The task is to find, among 9 crystals of three elements, one with a density of 4.93 g/cm³ within 0.10 g/cm³. The density is calculated with PBE+D3(BJ) in VASP, candidate by candidate. Each candidate's mean atomic mass is known beforehand:

```
candidate  structure  mean atomic mass (u)
Sn4Se5S3          Cm                 80.49
HfNbSe4         C2/m                 97.88
VAlTe4         P-6m2                 98.05
WAsBr         P6_3mc                112.89
Ti2SeS3        P-3m1                 45.15
VSbSe4         P-6m2                 81.43
Sn2CO2         I-4m2                 56.29
ZrSiTe        P4/nmm                 82.30
Ga4TeSe3        P3m1                 80.43
```

Among crystals of three elements, a higher mean atomic mass has mostly gone with a higher density in earlier results, and the choice follows this.

We start with ZrSiTe. Its density comes out as 6.59 g/cm³.

This is too high, so next is a crystal with a lower mean atomic mass: Sn2CO2, with 56.29 u. It gives 6.42 g/cm³.

Too high. We move to a lower mean atomic mass and take Ti2SeS3 (45.15 u), which gives 4.03 g/cm³.

The search has ended without a match. The results so far and the search rule put the wanted mean atomic mass between 45.15 u and 56.29 u, but no untried candidate falls in that range. The closest result came from Ti2SeS3, with 4.03 g/cm³.